Sought: which of 11 crystals that contain silicon has a minimum direct gap of 0.479 eV, within 0.100 eV. The minimum direct gap is calculated with WC in FLEUR MaX-R8.1, one candidate at a time. The geometries used here come from an earlier relaxation with r2SCAN.

The candidates, with their known mean atomic mass:

| candidate | structure | mean atomic mass (u) |
|---|---|---|
| CdAg2SiTe4 | I-42m | 108 |
| SiGe | wurtzite | 50 |
| Si2C3 | I-4m2 | 18 |
| Mg4SiSnO8 | F-43m | 27 |
| SiGe5N8 | R-3m | 36 |
| Ag4SiGeS6 | P1 | 60 |
| CrSi2 | P6_222 | 36 |
| Si3Ge | R3m | 39 |
| RuSi | P2_13 | 65 |
| BeAl2SiN4 | I-42m | 18 |
| Ba2TiSiO6 | Fm-3m | 45 |

Previous results for crystals that contain silicon indicate that a higher mean atomic mass mostly comes with a smaller minimum direct gap. Candidates were chosen with this in mind.

A first calculation, for Si3Ge, gives 1.063 eV.

The result is too high, so a crystal with a higher mean atomic mass is taken next: SiGe, with 50 u. It gives 0.399 eV.

The crystal sought has been found.